## Crystals of space group P-3m1 that contain tellurium screened for a target maximum atomic spin moment

Which of the 15 crystals of space group P-3m1 that contain tellurium reaches a maximum atomic spin moment of 1.94 μB, within 0.08 μB? The candidates are calculated in turn with PBE, using GPAW. Earlier calculations give the mean nearest-neighbour distance for each candidate, as shown below.

| candidate | mean nearest-neighbour distance (Å) |
|---|---|
| Fe5CoTe6 | 2.6032 |
| Fe2TeSe | 2.5560 |
| MnCdTe2 | 2.9481 |
| FeAuTe2 | 2.7066 |
| Cr5Te8 | 2.7247 |
| Cr5NiTe6 | 2.7930 |
| MnCuTe2 | 2.8061 |
| Mn3HgTe4 | 2.8712 |
| MnCoTe2 | 2.6954 |
| Cr2TeSe | 2.7535 |
| Mn3ZnTe4 | 2.8413 |
| VAuTe2 | 2.8527 |
| MnFeTe2 | 2.6662 |
| Fe5NiTe6 | 2.6091 |
| Mn3CoTe4 | 2.7486 |

The choice is guided by earlier results for crystals of space group P-3m1 that contain tellurium, which show that those with a larger mean nearest-neighbour distance mostly have a larger maximum atomic spin moment.

1. Starting with MnCuTe2, the maximum atomic spin moment is found to be 3.73 μB.
2. This is too high, so a crystal with a smaller mean nearest-neighbour distance is chosen next: Fe5CoTe6, with a mean nearest-neighbour distance of 2.6032 Å. It gives 1.87 μB.

This crystal is therefore the one that was sought, and the search ends here.